# Screening crystals that contain tellurium for a target minimum direct gap

Target: a minimum direct gap of 3.6 eV, within 0.1 eV, among 8 crystals that contain tellurium. Candidates are calculated one at a time with HSE06@PBE in GPAW. The crystal structures were relaxed beforehand with PBE.

Candidates, with mean atomic mass as already known:

| candidate | structure | mean atomic mass (u) |
|---|---|---|
| Cd6Te5S | Cm | 112.0 |
| Hg2Pb2Te3Se | Cm | 159.7 |
| Al4Te2SeS | Pm | 59.3 |
| Cd3Te2Se | P3m1 | 111.9 |
| MgGe2TeO6 | Fm-3m | 39.3 |
| MgZnCd2Te4 | I-4 | 103.1 |
| Zn3TeSe2 | Imm2 | 80.3 |
| SrCaTeS | R3m | 71.8 |

Among crystals that contain tellurium, a higher mean atomic mass mostly goes with a smaller minimum direct gap, according to earlier results. The search uses this.

Hg2Pb2Te3Se is calculated first: 1.2 eV.

The value is too low. SrCaTeS, with a lower mean atomic mass of 71.8 u, comes next and gives 3.2 eV.

From a straight line through the last two points, the target corresponds to a mean atomic mass of about 54.2 u. Al4Te2SeS, at 59.3 u, comes nearest among those left and yields 2.2 eV.

Against the rule of thumb, Al4Te2SeS lies further from the target. So mean atomic mass does not decide alone. The search goes on. Since the value is too low, we choose MgGe2TeO6, which has a lower mean atomic mass of 39.3 u. The calculation yields 3.6 eV.

This crystal matches the target of 3.6 eV. The search ends after four runs.